# Search for a specified elastic constant C12 among crystals of four elements

Among 13 crystals of four elements, a crystal with an elastic constant C12 of 126.7 GPa within 5.0 GPa is sought. The elastic constant C12 is obtained for one candidate after another from PET-OMat-S calculations in UPET. The table below lists the volume per atom of each candidate, as known from earlier calculations.

| candidate | structure | volume per atom (Å³) |
|---|---|---|
| Na2Al2SiAs | P4mm | 21.898 |
| Ga3In2As4P | I-4m2 | 25.479 |
| Rb2KAlF6 | Fm-3m | 17.149 |
| Li4InAgSn2 | R-3m | 18.607 |
| Mg2ZrVS6 | R3 | 19.955 |
| MgZnCd2S4 | P3m1 | 23.882 |
| Al4CoCu2Ir | P4mm | 12.954 |
| MnIn2FeO6 | P-6m2 | 12.235 |
| MnPb2TeSe2 | P3m1 | 28.160 |
| Li4ZnIn2Co | R3m | 15.954 |
| LaCeCo2Si2 | P4mm | 19.368 |
| Ta2W4CN5 | P3m1 | 10.536 |
| Y2MoGeS8 | I-4m2 | 25.288 |

Previous results for crystals of four elements suggest that a larger volume per atom is mostly accompanied by a lower elastic constant C12. The next candidate is chosen on this basis.

1. Starting with MnPb2TeSe2, the calculation yields an elastic constant C12 of 28.5 GPa.
2. To raise the result, the next crystal has a smaller volume per atom: Mg2ZrVS6, at 19.955 Å³. Its calculation gives 55.8 GPa.
3. Since the result falls short of the target, the next candidate should have a smaller volume per atom. This is Li4ZnIn2Co (15.954 Å³), which gives 28.4 GPa.
4. Against the expected tendency, Li4ZnIn2Co gives a result further from the target. The volume per atom evidently does not determine the outcome on its own, and the search proceeds. With the result too low, a candidate with a smaller volume per atom is selected, namely Ta2W4CN5 at 10.536 Å³. It yields 261.2 GPa.
5. Drawing a straight line through the two most recent results gives a volume per atom of roughly 13.666 Å³. Among those left, Al4CoCu2Ir (12.954 Å³) is nearest and yields 124.2 GPa.

This is the crystal in question, and no further candidates are examined.